# Searching crystals that contain scandium for a wanted effective hole mass

The task here is to pick out, from 13 crystals that contain scandium, one with an effective hole mass of 2.19 mₑ to within 0.05 mₑ. The effective hole mass is calculated one crystal after another, using PBEsol in GPAW. We already have the band gap for all candidates from earlier calculations:

| candidate | structure | band gap (eV) |
|---|---|---|
| ScInB2S6 | R-3 | 1.237 |
| ScTaO4 | I4_1md | 3.207 |
| CaScBiTe2Se2 | P2/m | 0.533 |
| ScTaO4 | P-4m2 | 2.490 |
| Sc2GaInO6 | P-3m1 | 2.067 |
| NaScTe2 | I4/mcm | 0.669 |
| CsLuScAsC | P4_2mc | 0.520 |
| ScAlGa4In2Se12 | P1 | 0.621 |
| LuScC3N6 | Cm | 1.932 |
| ScAl2BiO6 | I-42m | 2.603 |
| ScBSF4 | F-43m | 1.918 |
| KSc2AgTe4 | P2/m | 0.360 |
| Mg2ScSe3F | P-6m2 | 1.503 |

Among crystals that contain scandium, a larger band gap has mostly gone with a larger effective hole mass in earlier results, so the search uses that as a guide.

Starting with NaScTe2, the calculated effective hole mass is 0.53 mₑ. The result is below the target, so the next candidate should have a larger band gap. ScTaO4 (I4_1md) has 3.207 eV and comes out at 2.17 mₑ. That is the one. Finished after two runs.